# Adjusting strain along [100] under uniaxial stress to reach a set density for Ta2NbSbO10 (Pm)

Calculations with PET-OMAD-S in UPET are used to find the strain along [100] under uniaxial stress at which the density of Ta2NbSbO10 (Pm) equals 6.236 g/cm³ to within 0.007 g/cm³. The available settings are limited to -1, 0, +1 and +2 %, and no runs are possible in between.

The initial calculation is made at +1 % and returns 6.278 g/cm³. Status: the value is too high. It is known that stretching a crystal usually lowers its density. Setting +2 % lies on the side this indicates, and its result is 6.234 g/cm³. This agrees with the target within tolerance, which ends the search.